At what biaxial strain in the (001) plane does the volume per atom of Mo (bcc) reach 16.15 Å³, within 0.03 Å³? We answer this with calculations using rSCAN in VASP. Only the following settings are available for runs: 0, +0.8, +1.6 and +2.4 %.

At 0 %, the starting point, the result is 15.62 Å³.

Here stretching a crystal usually gives it more volume. With the value so far too low, that places the next run at +1.6 %, and the result there is 15.97 Å³.

From a straight line through the last two points we estimate +2.42 %. The closest setting available is +2.4 %, giving 16.14 Å³.

We have reached the target of 16.15 Å³ within the tolerance, which ends the search.

For reference, all runs are collected in the following table in the order they were made.

```
strain (%)  volume per atom (Å³)
0                          15.62
1.6                        15.97
2.4                        16.14
```